This search looks for the strain along [001] under uniaxial stress that brings the Fermi velocity of ScAg (CsCl type) to 4.241 ×10⁵ m/s, with a tolerance of 0.005 ×10⁵ m/s, using PBE calculations run in VASP. The calculations are restricted to the following settings: 0, +1, +2 and +3 %.

We begin at 0 %, which yields 4.298 ×10⁵ m/s. With the first run at the extreme setting and its value too high, there is no room to move outward. The search proceeds with +2 % and obtains 4.240 ×10⁵ m/s. The result is close enough to the target of 4.241 ×10⁵ m/s, and the search stops after two runs.